For Al8In2Sb5P5 (Cm), we search for the strain along [010] under uniaxial stress that gives a minimum direct gap of 0.904 eV, within 0.003 eV. Each run uses r2SCAN in GPAW 26.7.0. We pick the answer from 0, +1.5, +3 and +4.5 %, because those are the only settings we can run.

At 0 %, the first calculation yields 0.770 eV.

We begin at the edge of the range and get a value that is too low. This leaves one direction open, so we continue with +1.5 % and obtain 0.855 eV.

A straight line through the last two points meets the target at roughly +2.4 %. At +3 %, the nearest setting, we get 0.894 eV.

The last step goes the right way but not far enough, so we continue to +4.5 %. It gives 0.910 eV.

Between +3 % and +4.5 % there is no further setting to try, and neither result falls within the tolerance of the target. The best we have is +4.5 %, which gives 0.910 eV. Interpolating linearly, 0.904 eV would lie at about +3.9 %.